## Screening crystals of space group R-3m that contain nitrogen by density

Which of 12 crystals of space group R-3m that contain nitrogen has a density of 5.504 g/cm³, within 0.300 g/cm³? The density is calculated for one candidate at a time with r2SCAN in VASP 6.6.1. The mean atomic mass of each candidate is listed below. These values are already known.

| candidate | mean atomic mass (u) |
|---|---|
| V2N | 38.6 |
| Zr2Hf3N5 | 78.8 |
| BaZrN2 | 64.1 |
| GaN | 41.9 |
| TiPtN2 | 67.7 |
| Ta5CN4 | 97.3 |
| LiMoN2 | 32.7 |
| Y2Sc5N7 | 35.8 |
| SnCN2 | 39.7 |
| MgTiN2 | 25.0 |
| ScAlIn2N4 | 44.7 |
| La2AsN | 91.7 |

Among crystals of space group R-3m that contain nitrogen, those with a higher mean atomic mass mostly have a higher density. Earlier results show this. The search uses it.

The search starts with MgTiN2. The result is 4.257 g/cm³. Since this falls short of the target, the search moves to a higher mean atomic mass. LiMoN2 has 32.7 u and gives 5.646 g/cm³. This is the crystal sought. The search took two runs.